Here the question is which of 12 crystals of space group P4/mmm gives a volume per atom of 18.86 Å³. A deviation of 0.30 Å³ is allowed. The volume per atom is calculated candidate by candidate, using MACE-MPA-0 in MACE. The mean atomic mass is already available for all candidates. The table gives it.

| candidate | mean atomic mass (u) |
|---|---|
| SrTi2PbO6 | 48.7 |
| Mg2NiAu | 76.1 |
| Y2NiSiS6 | 45.7 |
| SrCaPb2O6 | 63.8 |
| CuGe3TeSe3 | 80.7 |
| Ta4WMo5 | 138.7 |
| Ti4CuPd | 60.2 |
| Mg5ZnO6 | 23.6 |
| ZrAlSiC | 39.6 |
| SrAsNO2 | 41.7 |
| AuPd2Sn | 132.1 |
| CoNiSi4 | 38.3 |

The choice is guided by earlier results. In crystals of space group P4/mmm, the mean atomic mass and the volume per atom mostly rise together. A higher mean atomic mass points to a larger volume per atom. First comes CuGe3TeSe3. Its result is 22.24 Å³. That is too high. So the next crystal should have a lower mean atomic mass. The choice is Y2NiSiS6, with a mean atomic mass of 45.7 u. It gives 18.98 Å³. The value lies within the tolerance. The crystal we wanted has been found.